Among 8 crystals that contain scandium, which one has an effective electron mass of 0.564 mₑ (within 0.040 mₑ)? We compute candidates singly with PBE in the unnamed plane-wave code.

Earlier calculations give the minimum direct gap of each candidate, as the following table lists.

| candidate | minimum direct gap (eV) |
|---|---|
| Sc3InO6 (R-3) | 3.887 |
| LuScO3 (R-3c) | 3.080 |
| Sc2AlInN4 (Cm) | 1.606 |
| La2ScAlO6 (P-6m2) | 3.336 |
| Sc2AlBiO6 (R3) | 2.634 |
| ScAlO3 (C2/c) | 3.972 |
| La2Y2Sc2O9 (P3m1) | 2.976 |
| Sc3Ga5N8 (P3m1) | 1.927 |

Earlier results for crystals that contain scandium show that those with a larger minimum direct gap mostly have a larger effective electron mass. We use this to guide the choice. La2Y2Sc2O9 comes first. Its effective electron mass is 1.623 mₑ. That is too high, so we take a crystal with a smaller minimum direct gap: Sc2AlInN4, with 1.606 eV. It gives 0.530 mₑ. This meets the target 0.564 mₑ, so this crystal is the one we look for. The search ends after two runs.